### Tuning the mean nearest-neighbour distance of ZnCoNiSn (P4mm) by biaxial strain in the (001) plane

Target: a mean nearest-neighbour distance of 2.5920 Å for ZnCoNiSn (P4mm), within 0.0020 Å. Calculations with PBE in VASP search over biaxial strain in the (001) plane. Available settings for runs: -2.4, -1.2, 0, +1.2 and +2.4 %, and none in between.

Starting at +1.2 % gives 2.6170 Å. Because stretching a crystal usually moves its atoms apart, a value that is too high points to 0 %. That setting gives 2.6036 Å.

A straight line through the last two runs reaches the target at about -1.0 %. The nearest available setting, -1.2 %, gives 2.5919 Å. That meets the target of 2.5920 Å within tolerance. The search stops here, after three runs.

Run log, in the order the calculations were made:

```json
[
  {"strain (%)": 1.2, "mean nearest-neighbour distance (Å)": 2.6170},
  {"strain (%)": 0, "mean nearest-neighbour distance (Å)": 2.6036},
  {"strain (%)": -1.2, "mean nearest-neighbour distance (Å)": 2.5919}
]
```